The goal is a density of states near the Fermi level of 1.387 states/eV per atom for TiW (Cmmm), with a tolerance of 0.005 states/eV per atom. We vary the strain along [010] under uniaxial stress and calculate each case with PBEsol in VASP 6.6.1. Only a fixed set of settings can be run: -3, -1.5, 0, +1.5 and +3 %.

We start at +1.5 %. The result is 1.325 states/eV per atom. That is too low. One run does not show which way to go, so a second run follows at 0 %. It gives 1.349 states/eV per atom. The last two runs define a straight line. It meets the target at about -2.4 %, so we take the nearest setting, -3 %. The result is 1.387 states/eV per atom. We are now within the tolerance, and the search is complete.